The aim is to find the thickness of a film with (110) faces at which ZnS (zinc blende) has a minimum direct gap of 2.83 eV, within 0.03 eV. Method: PBEsol in VASP. The available settings are 3.8, 7.6, 11.4 and 15.1 Å, and no others can be run.

The search starts at 15.1 Å, with a result of 2.29 eV. Starting at the extreme setting left a value that is too low. Every remaining setting lies on one side. The next run uses 7.6 Å and gives 2.48 eV. The last step went the right way but not far enough. At 3.8 Å, further on, the result is 2.84 eV. This meets the target of 2.83 eV within the tolerance, and the search ends after three runs.